### Searching crystals with the rock-salt structure for a chosen transverse speed of sound

We search among 10 crystals with the rock-salt structure for one with a transverse speed of sound of 3.2 km/s. A difference of 0.2 km/s is allowed. Each candidate is calculated in turn with PBE in the unnamed plane-wave code. We already have the mean nearest-neighbour distance for all candidates from earlier calculations. They are listed below.

| candidate | mean nearest-neighbour distance (Å) |
|---|---|
| TiN | 2.123 |
| ScN | 2.256 |
| VC | 2.078 |
| InAs | 2.874 |
| LiCl | 2.575 |
| RbF | 2.872 |
| BaTe | 3.532 |
| NbP | 2.536 |
| BaS | 3.214 |
| ScSb | 2.944 |

Among crystals with the rock-salt structure, a larger mean nearest-neighbour distance mostly goes with a lower transverse speed of sound. Earlier results show this. It guides our choice.

The first candidate is VC. Its transverse speed of sound comes out as 6.1 km/s. The value is above the target. Next comes RbF, whose mean nearest-neighbour distance is larger at 2.872 Å. The result is 1.9 km/s. A linear estimate through the two most recent results gives a mean nearest-neighbour distance of about 2.626 Å. Of the candidates still available, LiCl lies nearest at 2.575 Å, and its result is 3.1 km/s. This is the crystal we want. It took three runs to find it.